For CoPdSi4 (P4/mmm), the biaxial strain in the (001) plane is varied until the maximum zone-centre phonon frequency without LO shift comes to 395.20 cm⁻¹ within 0.50 cm⁻¹, with each run calculated by PBEsol in VASP. For now, the runs are limited to the settings 0, +0.75, +1.5 and +2.25 %.

A first run at 0 % comes out at 391.82 cm⁻¹. Too low at the extreme setting means the remaining settings are all on one side. The next run uses +1.5 % and returns 398.69 cm⁻¹. The linear estimate through the last two points is about +0.74 %. At +0.75 %, the nearest setting available, the result is 395.51 cm⁻¹. Being within the tolerance, this result concludes the search.